### Adjusting biaxial strain in the (10-10) plane to reach a set volume per atom for SiO2 (P3_221)

Objective: a volume per atom of 12.414 Å³ ± 0.040 Å³ for SiO2 (P3_221), reached by adjusting the biaxial strain in the (10-10) plane. Method: rigid-ion Morse, run in LAMMPS 22 Jul 2025. Runs can only be made at the following settings: -1.2, 0, +1.2 and +2.4 %.

Run 1 at 0 %: 12.677 Å³.

The result so far is too high, and stretching a crystal usually gives it more volume. On that basis the search continues with -1.2 %, which returns 12.438 Å³. This is within tolerance of the target, and the search ends.